One candidate at a time, PBE calculations in SIESTA are used to find which of 11 crystals that contain niobium reaches a density of 7.611 g/cm³, to within 0.300 g/cm³. Candidates and their mean atomic masses, known in advance:

\begin{tabular}{lrr}
\hline
candidate & structure & mean atomic mass (u) \\
\hline
Li2NbVS6 & R-3 & 35 \\
Ti2TaNbAl8Ni4 & Fmm2 & 51 \\
LaNbO4 & I4\_1/a & 49 \\
NbAlCoRu & P4mm & 70 \\
ZrHfNb2W2 & Imm2 & 137 \\
NbMnO4 & Cmmm & 35 \\
NbWSi4 & Cmmm & 65 \\
NbCu2 & cubic Laves & 73 \\
NbWSi4 & P4/mmm & 65 \\
TaNbC & P3m1 & 95 \\
Li2NbAgO4 & P-6m2 & 35 \\
\hline
\end{tabular}

Previous results show that, for crystals that contain niobium, the mean atomic masses and densities mostly rise together: a higher mean atomic mass goes with a higher density. The choice was made accordingly.

1. For ZrHfNb2W2, taken first, the density is found to be 11.778 g/cm³.
2. Since the result is too high, TaNbC follows, its mean atomic mass being lower at 95 u. It gives 11.259 g/cm³.
3. Too high. Next is Ti2TaNbAl8Ni4, whose mean atomic mass is lower (51 u). Result: 5.805 g/cm³.
4. To raise the value, NbAlCoRu is calculated (mean atomic mass 70 u, higher): 8.230 g/cm³.
5. Above target, hence a candidate with a lower mean atomic mass: NbWSi4 (Cmmm) (mean atomic mass 65 u) gives 7.559 g/cm³.

With this result the search ends, since this crystal is the one being looked for.